**Crystals that contain barium: search for a set mean nearest-neighbour distance**

Calculations with MACE-MPA-0 in MACE 0.3.16 were made for one candidate after another, to find among 12 crystals that contain barium one with a mean nearest-neighbour distance of 2.294 Å within 0.060 Å. The table below gave the known mean atomic mass of each candidate.

```json
[
  {"candidate": "BaSr3Hg2Bi4", "structure": "Cm", "mean atomic mass (u)": 163.7},
  {"candidate": "BaSc2NbO6", "structure": "R32", "mean atomic mass (u)": 41.6},
  {"candidate": "Ba2SiGe", "structure": "Amm2", "mean atomic mass (u)": 93.8},
  {"candidate": "Ba3Ta2PbO9", "structure": "P6_3/mmc", "mean atomic mass (u)": 75.0},
  {"candidate": "CsBaI3", "structure": "Pnma", "mean atomic mass (u)": 130.2},
  {"candidate": "BaWP2O8", "structure": "C2/m", "mean atomic mass (u)": 42.6},
  {"candidate": "Ba2InSbO6", "structure": "R-3", "mean atomic mass (u)": 60.7},
  {"candidate": "Ba2HfNbO6", "structure": "P4/mmm", "mean atomic mass (u)": 64.2},
  {"candidate": "CsBa2AsCl2", "structure": "P-6m2", "mean atomic mass (u)": 92.2},
  {"candidate": "BaCeO3", "structure": "Pnma", "mean atomic mass (u)": 65.1},
  {"candidate": "Ba2LaNbCu2O8", "structure": "P4/mmm", "mean atomic mass (u)": 54.4},
  {"candidate": "Ba4BiSb", "structure": "Cmcm", "mean atomic mass (u)": 146.7}
]
```

In earlier results for crystals that contain barium, those with a higher mean atomic mass had mostly shown a larger mean nearest-neighbour distance. The candidates were selected on this basis.

The first candidate was Ba4BiSb, with a mean nearest-neighbour distance of 3.613 Å. The result exceeded the target, and BaCeO3, whose mean atomic mass was 65.1 u, was chosen for its lower mean atomic mass. It gave 2.356 Å. A linear estimate from the last two results placed the target near a mean atomic mass of 61.1 u. The closest remaining candidate was Ba2InSbO6, at 60.7 u, which gave 2.223 Å. This was too low, so a crystal with a higher mean atomic mass came next: Ba2HfNbO6, with 64.2 u. It gave 2.259 Å. This crystal met the tolerance, and the search stopped after four runs.